Screening of crystals of four elements by Young's modulus

Among 13 crystals of four elements, the aim is to find one whose Young's modulus equals 143 GPa to within 10 GPa. Candidates are calculated one after another with MACE-MPA-0 in MACE.

The volume per atom of the candidates, as obtained in earlier calculations, is summarised in the following table.

```
candidate            volume per atom (Å³)
Zr4HfAlN6 (Pm)                     11.637
Ga2InBiO6 (P-3m1)                  12.874
Ti3NiPt2Ge3 (I-4m2)                17.164
Si2Ge4Sn3C (Cm)                    23.253
Hf4Zn3SnO12 (Im-3)                 12.170
ZnCdHg2S4 (Cm)                     25.001
In6TeC3S2 (Cm)                     23.027
Ti2V2WC5 (R-3m)                     9.670
LaScSi2O7 (C2)                     13.063
ZrZnSeO2 (P4/mmm)                  18.661
Al2SiGeO7 (Cm)                     10.779
CsLiNb2O6 (P4/mmm)                 13.582
NaLaTi2O6 (Fm-3m)                  11.899
```

Within crystals of four elements, earlier results link a larger volume per atom to a smaller value of Young's modulus in most cases. The candidates are chosen accordingly.

1. Starting with CsLiNb2O6, the Young's modulus is found to be 224 GPa.
2. To bring the value down, the next candidate is Ti3NiPt2Ge3, with a larger volume per atom of 17.164 Å³. Its result is 144 GPa.

This is the crystal that was looked for, and the search ends.